Our question is at what strain along [110] under uniaxial stress the transverse strain of TiRu (CsCl type) reaches 0.745 %, allowing a tolerance of 0.070 %. To answer it, we run calculations with PW91 in SIESTA. Only -2.4, -1.2, +1.2 and +2.4 % are available as settings for the runs, and any answer must be chosen from among them.

To get started, we calculate at +2.4 % and obtain −0.712 %.

Because the current value is too low, we need to push it the other way. Here a basic physical fact helps: a crystal that is stretched in one direction usually shrinks across it. Following it, we choose +1.2 % and obtain −0.381 %.

The last two runs define a straight line that crosses the target at around −2.9 %. At −2.4 %, the closest setting to that, the result is 0.772 %.

This is close enough to 0.745 % to count as a match, so no further runs are needed. In total we made three runs.